We looked for the biaxial strain in the (0001) plane that brings the volume per atom of AlGaIn2O6 (R3) to 10.916 Å³ (tolerance 0.030 Å³), calculating with PBEsol in VASP. Only -2, -1, 0, +1 and +2 % can be used as settings for the runs.

We started at 0 %, which gives 10.646 Å³. Because stretching a crystal usually gives it more volume, a result that is too low calls for a move towards +1 %. That run gives 10.773 Å³.

From the last two runs, a linear estimate gives roughly +2.1 %. The run at +2 %, the closest available, yields 10.903 Å³. This is close enough to 10.916 Å³, and the search ends after three runs.